Which biaxial strain in the (001) plane gives NiCu7 (C2/m) a density of 8.727 g/cm³, to within 0.020 g/cm³? Calculations with PET-OMat-S in UPET 0.3.1 are used to find out. Consider only -1.2, 0, +1.2 and +2.4 %, since runs at any other setting are not possible here.

We begin at 0 % and obtain 8.989 g/cm³.

With the value too high, the next setting is chosen on the side indicated by the fact that stretching a crystal usually lowers its density. This is +1.2 %, and the result is 8.855 g/cm³.

A linear estimate based on the last two runs gives about +2.3 %. At +2.4 %, the nearest available setting, the result is 8.724 g/cm³.

The tolerance is satisfied, and the search is complete.